Sought is the pressure at which TaPtSe4 (P2/m) has a density of 8.79 g/cm³ (within 0.04 g/cm³). Calculations with r2SCAN+D3(BJ) in VASP are used for this. No settings other than 0, 0.5, 1 and 2 GPa are accessible for the runs.

A first run at 0 GPa gives 8.44 g/cm³. It is known that pressure raises the density. With the current value too low, the search was therefore moved to 1 GPa, which gave 8.68 g/cm³. Since the last step was in the right direction but too small, 2 GPa is calculated next, yielding 8.87 g/cm³. No available setting gives a result within the tolerance. The target of 8.79 g/cm³ lies between the results for the neighbouring settings 1 GPa and 2 GPa, but neither result is close enough. The closest is 2 GPa, with 8.87 g/cm³. A straight line between the two results reaches 8.79 g/cm³ at about 1.58 GPa.